Strain along [100] under uniaxial stress as a control on the density of Al2Ga3InAs4P2 (P1)

This section traces a search for the strain along [100] under uniaxial stress at which the density of Al2Ga3InAs4P2 (P1) equals 4.47 g/cm³, within 0.01 g/cm³, based on PBEsol calculations performed in the unnamed code. Calculations are available only at the following settings: -2, -1, 0, +1 and +2 %.

The first run, at 0 %, gives 4.51 g/cm³.

The current value is too high, and the physics offers a clear guide here: stretching a crystal usually lowers its density. Following this, the search turns to +2 %, where the value is 4.47 g/cm³. That result is close enough to the target, so no further runs are needed. In total the search took two runs.